At which biaxial strain in the (001) plane does the density of CaO (rock salt) come to 3.30 g/cm³, within 0.01 g/cm³? PBEsol calculations in VASP were used to find out. Only the settings 0, +1.2, +2.4 and +3.6 % were available for runs.

At 0 %, the initial run yielded 3.42 g/cm³. It was known that stretching a crystal usually lowers its density. As the current value was too high, the search moved to +2.4 %, which gave 3.30 g/cm³. This satisfied the target value, 3.30 g/cm³, within the tolerance. The search was stopped after two runs.